Which of 10 crystals of space group C2/m has an effective electron mass of 0.50 mₑ, to within 0.01 mₑ? To answer this, candidates are calculated one after another with PBE+D3(BJ) in SIESTA 5.4.2. The table below lists the band gap of the candidates, taken from earlier calculations.

\begin{tabular}{lr}
\hline
candidate & band gap (eV) \\
\hline
ZnCd3Cl8 & 3.681 \\
K4AgAuP2 & 1.117 \\
GaAgCl4 & 1.918 \\
MgCdCl4 & 3.978 \\
RbK5I6 & 4.054 \\
MgZn2SnO4 & 1.071 \\
MgCdS10 & 0.481 \\
GaCuCl4 & 0.723 \\
HgH4C4N2Cl2 & 2.316 \\
Ba2LaSbO6 & 3.315 \\
\hline
\end{tabular}

For crystals of space group C2/m, earlier results indicate that the effective electron mass is mostly smaller where the band gap is larger. This trend is used to choose the next candidate. For MgZn2SnO4, the first candidate, the effective electron mass comes out as 0.68 mₑ. Since the result is too high, the search moves to a larger band gap. The candidate GaAgCl4, whose band gap is 1.918 eV, gives 0.49 mₑ. The search among the crystals is therefore complete, with this crystal meeting the target of 0.50 mₑ.